A target minimum direct gap among crystals that contain aluminium

The target is a minimum direct gap of 4.626 eV, within 0.100 eV. The candidates are 12 crystals that contain aluminium. Each is calculated in turn with PBEsol in VASP. The table gives the volume per atom for each candidate. These values come from earlier calculations.

\begin{tabular}{lrr}
\hline
candidate & structure & volume per atom (Å³) \\
\hline
Al3GaSb4 & Cm & 29.2 \\
ScAlCu2O4 & P-6m2 & 11.3 \\
Sc2Zn2AlGaO8 & Pm & 11.0 \\
La2ScAlO6 & I4/m & 11.9 \\
Al3Ga2N5 & R3m & 10.8 \\
AlIn2AsP2 & Imm2 & 24.5 \\
LuAl2GaO6 & Cm & 11.2 \\
CdAl2O4 & spinel & 10.6 \\
Sc2AlIn3N6 & P2/m & 11.5 \\
Ga3AlN4 & I-42m & 11.1 \\
YSc3Al2N6 & Cm & 13.0 \\
MgAl2O4 & Imma & 9.3 \\
\hline
\end{tabular}

Earlier results for crystals that contain aluminium show a pattern. Those with a larger volume per atom mostly have a smaller minimum direct gap. This guides the choice.

YSc3Al2N6 is calculated first. Its minimum direct gap is 2.496 eV. The result lies below the target. So we move to a smaller volume per atom. MgAl2O4, with 9.3 Å³, gives 4.654 eV. This crystal fits. The search is complete after two runs.